## Selection of a crystal with a target Young's modulus from crystals of two elements

The target is a Young's modulus of 307.74 GPa, within 10.00 GPa, among 16 crystals of two elements. The Young's modulus is obtained for one candidate at a time from PET-OMat-S calculations in UPET 0.3.1.

For each candidate, the mean nearest-neighbour distance has been obtained in earlier calculations. These values are as follows.

```
candidate            mean nearest-neighbour distance (Å)
RuW7 (P-4m2)                                      2.5967
Co4Ag (C2)                                        2.4242
Fe3Ni5 (Pmm2)                                     2.4806
CoNi3 (I4/mmm)                                    2.4762
ZnNi (P4/mmm)                                     2.5179
YCu (CsCl type)                                   3.0059
FeCo4 (C2/m)                                      2.4663
Co2Mo (cubic Laves)                               2.4674
Rb2Bi3 (Fmmm)                                     3.4251
Si2Sn3 (R3m)                                      2.6184
Si2Sn (P3m1)                                      2.4868
HgTe (zinc blende)                                2.8878
Mn2Fe (P-3m1)                                     2.5025
Ta2Ag (CdI2 type)                                 2.6589
AlTe (rock salt)                                  2.9292
OsO3 (ReO3 type)                                  1.8862
```

Within crystals of two elements, earlier results show a lower Young's modulus mostly accompanying a larger mean nearest-neighbour distance, which guides the selection.

Starting with Co4Ag, the calculation gives a Young's modulus of 118.61 GPa. This is too low, so a crystal with a smaller mean nearest-neighbour distance is taken next: OsO3, whose mean nearest-neighbour distance is 1.8862 Å. It gives 306.32 GPa. This crystal is the one looked for, and no further candidates need to be examined.